Finding the share of Nb replaced by Ta that gives Nb2Ge2BiSb (P4mm) a wanted lattice parameter a

The question here concerns Nb2Ge2BiSb (P4mm): what share of Nb replaced by Ta brings its lattice parameter a to 3.7549 Å, give or take 0.0010 Å? Calculations with PBEsol, carried out in GPAW 26.7.0, provide the answer. The calculations, however, can only be carried out at 0, 25, 50, 75 and 100 %, and at no other settings.

Starting at 0 %, we obtain 3.7345 Å.

With the first setting at the end of the range giving a value that is too low, there is only one direction left in which to look. The search therefore continues with 25 %, which yields 3.7392 Å.

The previous step moved toward the target without reaching it. We therefore continue to 75 %, where the result is 3.7486 Å.

That step was in the right direction but too small, and a run further along at 100 % yields 3.7547 Å.

That is within the tolerance around the target of 3.7549 Å, which brings the search to an end.

To close this part, the table below summarizes every run in the sequence in which it was carried out.

| share replaced (%) | a (Å) |
|---|---|
| 0 | 3.7345 |
| 25 | 3.7392 |
| 75 | 3.7486 |
| 100 | 3.7547 |